Finding a given maximum zone-centre phonon frequency without LO shift among crystals of three elements

Which of 14 crystals of three elements has a maximum zone-centre phonon frequency without LO shift of 707.73 cm⁻¹ within 20.00 cm⁻¹? Candidates calculated in turn with PBEsol using Quantum ESPRESSO 7.5.

Candidates with their mean nearest-neighbour distance, as calculated before:

```
candidate                  mean nearest-neighbour distance (Å)
NbAlIr2 (P4/mmm)                                         2.633
AlIn2N3 (P-3m1)                                          2.199
ZnCN2 (I-42d)                                            1.415
BaCuF3 (cubic perovskite)                                2.271
NbSi2C3 (P3m1)                                           1.927
CsMgF3 (cubic perovskite)                                2.261
LiIn2Rh (Heusler)                                        2.779
Cd2PI (P3m1)                                             2.593
NbAlO4 (P-4m2)                                           1.901
Na5BrCl4 (R-3m)                                          2.828
BaPb2As2 (P-3m1)                                         2.970
KGaO2 (R-3m)                                             2.191
Hf3TiN4 (P4/mmm)                                         2.172
Ti2VC3 (I4/mmm)                                          2.086
```

The choice of candidates relies on earlier results for crystals of three elements, in which a larger mean nearest-neighbour distance has mostly come with a lower maximum zone-centre phonon frequency without LO shift.

Run 1, BaPb2As2: maximum zone-centre phonon frequency without LO shift 133.12 cm⁻¹. This is too low, so the next candidate has a smaller mean nearest-neighbour distance: Cd2PI, with 2.593 Å. It gives 299.30 cm⁻¹. Below target, so smaller mean nearest-neighbour distance next: CsMgF3, mean nearest-neighbour distance 2.261 Å, gives 308.84 cm⁻¹. To bring the result up, NbAlO4 is calculated next, with a smaller mean nearest-neighbour distance of 1.901 Å. It gives 732.96 cm⁻¹. From the last two results, linearly, target at mean nearest-neighbour distance ≈ 1.922 Å. NbSi2C3 comes closest with 1.927 Å and gives 779.68 cm⁻¹. Away from the target with NbSi2C3, contrary to what mean nearest-neighbour distance suggested. Continuing the search. Since the result is too high, Ti2VC3 comes next. Its mean nearest-neighbour distance of 2.086 Å is larger. The calculation gives 703.59 cm⁻¹. That meets the target of 707.73 cm⁻¹, so this crystal is the one looked for. Stopped after six runs.